At which biaxial strain in the (0001) plane does the strain normal to the plane of CdSiN2 (R3m) reach -0.162 %, within 0.040 %? This is answered here by calculations with PET-MAD-S 1.6 in UPET. For this question, results exist at -1, -0.5, +0.5 and +1 % only.

We begin at -1 %, where the calculation gives 0.453 %.
The value so far is too high. Since a crystal that is stretched in a plane usually gets thinner across it, the next setting to try is +0.5 %, which gives -0.186 %.
That result is close enough to the target of -0.162 %, and no further runs are needed.